## Screening crystals of space group P3m1 by net spin moment per atom

Task: among 10 crystals of space group P3m1, find one with a net spin moment per atom of 0.123 μB, within 0.005 μB. I compute one candidate at a time, using optB88-vdW in SIESTA 5.4.2. Structural relaxation was done separately, with PBE+D3(BJ).

Known densities of states near the Fermi level of the candidates, from earlier calculations:

| candidate | DOS within 0.2 eV of the Fermi level (states/eV per atom) |
|---|---|
| HfVPtTe6 | 0.50 |
| VAsBr | 0.71 |
| HfTaVSe6 | 0.45 |
| VPBr | 0.72 |
| HfVSnTe6 | 0.59 |
| ZrHfVTe6 | 0.49 |
| HfTiVTe6 | 0.51 |
| VWSeS3 | 0.39 |
| HfTaVTe6 | 0.61 |
| V2TeS3 | 0.68 |

Previous results for crystals of space group P3m1 link density of states near the Fermi level and net spin moment per atom. Those with a higher density of states near the Fermi level mostly have a larger net spin moment per atom, and I choose on that basis.

Starting with ZrHfVTe6: 0.138 μB. That is above the target. Next is HfTaVSe6, with a lower density of states near the Fermi level of 0.45 states/eV per atom. Result: 0.124 μB. So this is the one, and I stop here.